### Locating a target volume per atom for GeSnPbC (P3m1) by scanning the biaxial strain in the (0001) plane

For GeSnPbC (P3m1), the biaxial strain in the (0001) plane giving a volume per atom of 23.80 Å³ within 0.08 Å³ is sought through PBEsol calculations in VASP. The accessible settings are limited to -1.5, 0, +1.5 and +3 %.

The first run, at 0 %, gives 23.30 Å³. The value so far is too low. Since stretching a crystal usually gives it more volume, the next run uses +1.5 % and gives 23.82 Å³. Agreement with the target of 23.80 Å³ is within the tolerance, which concludes the search after two runs. The interpolated setting for exactly 23.80 Å³ is about +1.44 %.